Task: tune the biaxial strain in the (111) plane until RbF (rock salt) has a mean nearest-neighbour distance of 2.8225 Å, within 0.0010 Å. All runs are PBEsol in VASP 6.6.1. The available settings are limited to 0, +0.8, +1.6 and +2.4 %, and the answer must be sought among these.

Run 1 at 0 % gives 2.8046 Å. +1.6 % is the next setting to try, since the current value is too low and stretching a crystal usually moves its atoms apart. It comes out at 2.8186 Å. Drawing a straight line through the last two points puts the target near +2.05 %. So next is +2.4 %: 2.8259 Å. This search ends without a match. The target, 2.8225 Å, lies between the results of the neighbouring settings +1.6 % and +2.4 %, and neither is close enough. +2.4 % comes nearest, giving 2.8259 Å. A linear estimate puts 2.8225 Å at roughly +2.03 %.